We seek the biaxial strain in the (001) plane at which GeSnO4 (Cmmm) has a minimum direct gap of 0.91 eV (tolerance 0.01 eV). The minimum direct gap is calculated with revPBE, using GPAW 26.7.0. Structural relaxation had been carried out beforehand with PBEsol. Only -0.75, 0, +0.75 and +1.5 % may be used as settings for the runs.

At 0 % the result is 1.06 eV. This is too high, and one run does not show which way to go, so a second run is made at +1.5 %. It gives 0.92 eV. That lies within the tolerance, and the search is complete after two runs.